# Using biaxial strain in the (11-20) plane to adjust the minimum direct gap of Mg2GeSnO6 (R3)

Our task is to find the biaxial strain in the (11-20) plane that brings the minimum direct gap of Mg2GeSnO6 (R3) to 2.367 eV, within 0.020 eV. Each trial is a calculation with PBE+D3(BJ), run in SIESTA. Not every setting can be computed. The runs are limited to -2, -1, 0, +1 and +2 %.

At +1 %, the starting point, the value comes out as 2.141 eV. That is too low. One run does not show which way to go, so a second run follows at -1 %. It gives 2.321 eV. We moved in the right direction, but not far enough. So we continue to -2 %, which gives 2.368 eV. That value is near enough to the target, so we stop after three runs. For exactly 2.367 eV, interpolation between the runs suggests a setting of about -1.98 %.

All runs mentioned above are shown in the table below. Their order follows the order of the work.

| strain (%) | minimum direct gap (eV) |
|---|---|
| 1 | 2.141 |
| -1 | 2.321 |
| -2 | 2.368 |